**Which of the point defects in crystals that contain selenium has the wanted change in volume per atom?**

The task is to find, among 10 point defects in crystals that contain selenium, a crystal whose change in volume per atom is -3.578 %. A deviation of 0.200 % is allowed. The calculations use rev-vdW-DF2 in VASP 6.6.1, one crystal after another. We already know the distance to the site's neighbours of every candidate from earlier calculations. The values are as follows.

| candidate | crystal structure | defect | mean distance to neighbours (Å) |
|---|---|---|---|
| PtSe2 | CdI2 type | 16.7% P | 2.3975 |
| TaWSe2S2 | P3m1 | Cl-doped, cell of 24 atoms | 2.5067 |
| MoSnSe4 | P-6m2 | In-doped, cell of 24 atoms | 2.7181 |
| ZrTiSeS3 | P3m1 | I-doped, cell of 24 atoms | 2.8415 |
| In2SeS | P-6m2 | 25% P | 2.5291 |
| PtSn3Se8 | P-3m1 | 4.17% As | 2.7229 |
| TaMoSe4 | P-3m1 | 12.5% Bi | 3.0850 |
| NbW3Se6S2 | P3m1 | Te-doped, cell of 36 atoms | 2.7213 |
| GeSnTeSe | Pmn2_1 | 25% Sb | 3.0952 |
| W4TeSe7 | P3m1 | I-doped, cell of 36 atoms | 2.8135 |

Earlier results for point defects in crystals that contain selenium show that those with a larger distance to the site's neighbours mostly have a larger change in volume per atom. We use this to choose the next candidate.

We start with Cl-doped TaWSe2S2. The result is -1.513 %. This is too high. So we pick a crystal with a smaller distance to the site's neighbours: PtSe2 with 16.7% P, with 2.3975 Å. It gives -3.711 %. This crystal is the one we were looking for.